Which of the 9 crystals of space group P6_3/mmc has a linear thermal expansion coefficient at 300 K of 26.89 ×10⁻⁶/K, to within 0.70 ×10⁻⁶/K? The linear thermal expansion coefficient at 300 K is calculated for one candidate at a time with PBEsol in Quantum ESPRESSO.

Each candidate's shear modulus has already been calculated. The values are summarised in the table below.

| candidate | shear modulus (GPa) |
|---|---|
| LiNbS2 | 62.83 |
| NaNbS2 | 52.68 |
| NaNbSe2 | 42.75 |
| Na3Sb | 12.69 |
| KZnAs | 25.31 |
| KHgAs | 17.03 |
| Cu | 60.40 |
| Na3As | 14.01 |
| Na3P | 15.20 |

In earlier results for crystals of space group P6_3/mmc, crystals whose shear modulus is higher mostly have a linear thermal expansion coefficient at 300 K that is smaller. This trend steers the search.

The calculation for NaNbS2, the first candidate, yields a linear thermal expansion coefficient at 300 K of 11.03 ×10⁻⁶/K. Too low. The next choice is Na3Sb, whose shear modulus of 12.69 GPa is lower, and it yields 26.61 ×10⁻⁶/K. That matches the target within the tolerance, and the search stops.